I searched for the strain along [001] under uniaxial stress at which the transverse strain of MnCoNi6 (P4/mmm) is −0.50 %, give or take 0.10 %, using MEAM in LAMMPS 22 Jul 2025. The setup allows runs at -3, -1.5, +1.5 and +3 %, but not at any other setting.

Starting at +3 %, the calculation gave −1.05 %. With the current value too low, and given that a crystal that is stretched in one direction usually shrinks across it, the sensible next step was +1.5 %. It produced −0.54 %. This lands close enough to the target of −0.50 %, and the search ended after two runs.